Find the pressure at which H4CSN2 (P2_1/c) has a lattice parameter b of 6.855 Å, within 0.050 Å. The runs use r2SCAN+D4 in the unnamed code. Only the settings 0, 2, 4 and 8 GPa can be used for runs.

Start at 0 GPa: the result is 7.006 Å.

With the value too high and given that pressure usually shortens the lattice parameters, the search moves to 4 GPa. Result: 6.577 Å.

The last two runs, joined by a straight line, meet the target at about 1.4 GPa. At 2 GPa, the nearest setting, the result is 6.766 Å.

The search ends without a match: 0 GPa and 2 GPa are neighbouring settings whose results bracket 6.855 Å, yet both miss the tolerance. Closest is 2 GPa (6.766 Å). Linear interpolation places 6.855 Å at about 1.3 GPa.